The target is a band gap of 0.361 eV for Mo4Te7Se (P3m1), within 0.010 eV. The setting to vary is the biaxial strain in the (0001) plane. Each run uses rev-vdW-DF2 in Quantum ESPRESSO. The available settings are 0, +0.5, +1 and +1.5 %, and no others.

We begin at 0 % and get 0.429 eV. Run one used an end setting and came out too high. That leaves settings on one side only. Next is +0.5 %, which gives 0.364 eV. That is close enough. The search took two runs.